Pressure and the density of ZnSO4 (F-43m)

Search for the pressure that brings the density of ZnSO4 (F-43m) to 2.251 g/cm³, within 0.008 g/cm³. The values are calculated with PBE in VASP. The calculations can be done at 0, 1.5, 3, 4.5 and 6 GPa and at no other setting.

Start at 0 GPa. Result: 2.205 g/cm³. Because pressure raises the density and the current value is too low, the next setting to try is 3 GPa. This yields 2.292 g/cm³. A straight line through the last two runs reaches the target at about 1.6 GPa. The nearest available setting is 1.5 GPa. It gives 2.250 g/cm³. That meets the tolerance, and the search stops after three runs.

Below is every run from the text above, in the order of calculation.

<table>
<tr><th>pressure (GPa)</th><th>density (g/cm³)</th></tr>
<tr><td>0</td><td>2.205</td></tr>
<tr><td>3</td><td>2.292</td></tr>
<tr><td>1.5</td><td>2.250</td></tr>
</table>